Search among crystals of space group R3m for a given minimum direct gap

This search goes through 8 crystals of space group R3m, one at a time, until one shows a minimum direct gap of 2.33 eV within 0.07 eV. Method: BLYP in SIESTA 5.4.2. The crystal structures had been relaxed with r2SCAN before these calculations.

The mean atomic mass is already known for every candidate and is listed below.

| candidate | mean atomic mass (u) |
|---|---|
| Mg4Zn3O7 | 29 |
| Ga3In2N5 | 51 |
| ZrHf2TiO8 | 52 |
| B2SbAs | 55 |
| Cd5Se2S3 | 82 |
| SiC | 20 |
| B2SbP | 44 |
| GaAlAs2 | 62 |

For crystals of space group R3m, earlier calculations found a smaller minimum direct gap mostly where the mean atomic mass is higher. The next candidate is picked on that basis.

The search begins with SiC, whose minimum direct gap is 3.56 eV. The value lies above the target. A higher mean atomic mass is called for, and B2SbP, at 44 u, gives 1.65 eV. Linear estimate from the last two results: a mean atomic mass of about 35 u. Next is Mg4Zn3O7 (29 u), the closest left, with 2.61 eV. Search closed without a match. The results so far and the search rule put the wanted mean atomic mass between 29 u and 44 u, but no untried candidate falls in that range. Closest: Mg4Zn3O7, at 2.61 eV.